We search 10 crystals of space group C2 for one with a Young's modulus of 233.30 GPa, within 10.00 GPa, and calculate the Young's modulus with PET-OMat-S in UPET for one candidate at a time. Earlier calculations provide the volume per atom of each candidate, listed below.

| candidate | volume per atom (Å³) |
|---|---|
| TiMoSi3Ge | 14.28 |
| KMnP2S7 | 24.87 |
| Al2GaIn2P5 | 22.87 |
| Ti3NbSi4Ge4 | 15.28 |
| YSc2In3N6 | 12.84 |
| NbCrP8 | 16.19 |
| Ta3Si4Ge2 | 15.27 |
| Cu3Pd7 | 14.42 |
| Ga4Co6Ge3Sn | 13.92 |
| NaFeP2S7 | 24.61 |

For crystals of space group C2, earlier results show that the Young's modulus mostly falls as the volume per atom rises, with a larger volume per atom giving a lower Young's modulus. This steers the search. The first candidate is Ta3Si4Ge2, and its Young's modulus comes out at 284.77 GPa. We are above the target and move to a larger volume per atom: Ti3NbSi4Ge4, at 15.28 Å³, yields 230.54 GPa. This crystal is the one the search looks for, so it ends here.